Locating the strain along [0001] under uniaxial stress at which CrAgS2 (R3m) reaches a target band gap

The question here is at which strain along [0001] under uniaxial stress the band gap of CrAgS2 (R3m) reaches 0.816 eV, within 0.006 eV. We answer it with PBE+U calculations in VASP. We took the structures as relaxed with r2SCAN and did not relax them again. Only the settings -2, -1, 0, +1 and +2 % can be computed, and the search is restricted to these values.

The search begins at 0 %, with a result of 0.883 eV. Since the result is too high and the direction is not yet known, a second run follows at -1 %, giving 0.907 eV. A linear estimate from the last two runs puts the target near +2.8 %. We run at +2 %, the closest setting available, and get 0.820 eV. With this result inside the tolerance, the search is complete. It took three runs in total.